### Determination of the strain along [010] under uniaxial stress at which Al2In2As3P (Cm) attains a specified band gap

Which strain along [010] under uniaxial stress gives Al2In2As3P (Cm) a band gap of 1.53 eV, to a tolerance of 0.01 eV? Runs with HSE06@PBE in GPAW settle the question. Structural relaxation had been carried out earlier with PBEsol. The available runs are limited to the settings -2.4, -1.6, -0.8 and 0 %.

The first calculation, at 0 %, yields 1.59 eV. At the extreme setting used first, the value was too high. This leaves only the settings on one side to be tried. The run at −0.8 % gives 1.56 eV.

From the last two runs, a linear estimate puts the target at about −1.60 %. At −1.6 %, the nearest setting to this, the result is 1.53 eV. The result meets the target within the tolerance, and the search stops here, after three runs.